**Workflow record: mean nearest-neighbour distance of BaNaTiBiO6 (F-43m) controlled by pressure**

Runs with r2SCAN+D3(BJ)-ATM in the unnamed plane-wave code were made to find the pressure at which BaNaTiBiO6 (F-43m) had a mean nearest-neighbour distance of 2.138 Å, within 0.002 Å. The set of settings at which runs could be made was restricted to 0, 3, 6 and 12 GPa.

The search began at 0 GPa, which gave 2.149 Å.
Because pressure usually brings the atoms closer together, a result that was too high indicated which side to search next. The workflow ran 6 GPa and obtained 2.125 Å.
Following a straight line through the last two points, the target was expected at about 2.8 GPa. The next run, at 3 GPa, gave 2.137 Å.
This value was accepted as within the tolerance, which ended the search.